Finding the share of Ca replaced by Sr that gives Ca3SbN (Pm-3m) the required Debye temperature

We want the share of Ca replaced by Sr at which Ca3SbN (Pm-3m) has a Debye temperature of 382.9 K, to within 6.0 K. The runs below use PBEsol in Quantum ESPRESSO 7.5. Only the settings 0, 33.3, 66.7 and 100 % can be used here, so any value in between has to be judged from these runs.

The first run, at 66.7 %, gives 345.3 K. Too low. One run is not enough to know which way to go, so the next run is at 100 %. It gives 318.1 K. The last two runs suggest, by a straight line, a setting of about 21 %. At 33.3 %, the closest available, the result is 384.6 K. That meets the target within the tolerance, which ends the search after three runs.